# Searching crystals that contain sulfur for a target minimum direct gap

We sought to identify which of 9 crystals that contain sulfur has a minimum direct gap of 3.21 eV, to within 0.09 eV, by calculating the minimum direct gap of one candidate at a time with sX-LDA in VASP. Prior to these calculations, all structures were relaxed with r2SCAN. The mean atomic mass, which is already known for every candidate, is listed below.

```
candidate   structure  mean atomic mass (u)
In4Cu4Se7S       Imm2                  81.1
HgS               R3m                 116.3
Zn3TeSeS         Imm2                  72.5
HgS          P4_2/mnm                 116.3
ZnS         rock salt                  48.7
Zn5Se4S           R3m                  67.5
HgS            P3_221                 116.3
Zn3CdS4          Pmm2                  54.6
Cd3TeSeS         Imm2                  96.0
```

The selection relied on a trend seen in earlier results for crystals that contain sulfur, in which a higher mean atomic mass usually accompanies a smaller minimum direct gap.

The first candidate, Zn3TeSeS, gave a minimum direct gap of 1.85 eV.

The result lies below the target. The next candidate, ZnS, has a lower mean atomic mass (48.7 u) and gave 3.16 eV.

This crystal thus satisfies the target of 3.21 eV and concludes the search.